# Matching a wanted band gap among crystals of space group P-3m1

This section looks for one among 9 crystals of space group P-3m1 with a band gap of 4.2 eV, within 0.2 eV. Candidates are calculated one at a time with B3PW91 in PySCF. The crystal structures had been relaxed with PBEsol before these calculations.

The candidates and their known values of mean atomic mass are shown below.

```
candidate,mean atomic mass (u)
ScGaCu2O4,38.22
K2BaS2,55.93
GaInCu2O4,46.95
AlGaCu2O4,35.97
Si2Ge,42.93
Si2Sn,58.29
CsRbBr2,94.55
CsRbI2,118.04
CsRbCl2,72.32
```

Among crystals of space group P-3m1, the mean atomic mass and the band gap mostly rise together. So a higher mean atomic mass points to a larger band gap. This guides the next choice. The search begins with CsRbCl2, which gives 6.8 eV. Since this is too high, ScGaCu2O4 is chosen next. Its mean atomic mass, 38.22 u, is lower. It gives 2.5 eV. By a linear estimate, the target needs a mean atomic mass of about 51.70 u. Among the remaining crystals, K2BaS2 is closest (55.93 u). It gives 4.2 eV. This crystal is the one sought. The search took three runs.